The search covers 15 crystals that contain oxygen, looking for a shear modulus of 52 GPa within 4 GPa. I calculated the shear modulus for one candidate at a time, with WC in SIESTA. The table below lists the volume per atom for each candidate, as known from earlier calculations.

| candidate | volume per atom (Å³) |
|---|---|
| RuO2 (rutile) | 10.4 |
| HfTiPb2O6 (Amm2) | 13.4 |
| BaLi2O2 (I4_1/amd) | 15.8 |
| Mg3ZnO4 (R-3m) | 9.6 |
| Si2SnO6 (C2) | 13.3 |
| Sr2ZrPbO6 (P4/mmm) | 14.8 |
| Ba2BiSbCl2O4 (Amm2) | 21.1 |
| ZnCdO2 (Cm) | 13.7 |
| KNbO3 (R3m) | 12.9 |
| Sr2TiPbO6 (Fm-3m) | 13.5 |
| BaNbO3 (cubic perovskite) | 13.6 |
| SrO (NiAs type) | 16.5 |
| MgO (rock salt) | 9.6 |
| Zr2N2O (I4/mmm) | 17.7 |
| SrSb2O6 (P-31m) | 14.8 |

For crystals that contain oxygen, earlier results suggest a trend: the volume per atom and the shear modulus tend to move in opposite directions, so those with a larger volume per atom mostly have a lower shear modulus. This guides which one to pick. For the first run I took BaNbO3, and the result is 103 GPa. The value is too high. Going to a larger volume per atom leads to Zr2N2O at 17.7 Å³, which gives 36 GPa. A straight line through the last two results puts the target at a volume per atom of about 16.7 Å³. Of the crystals left, SrO comes nearest (16.5 Å³), and it gives 51 GPa. This is close enough to the target of 52 GPa, so the search ends here, after three runs.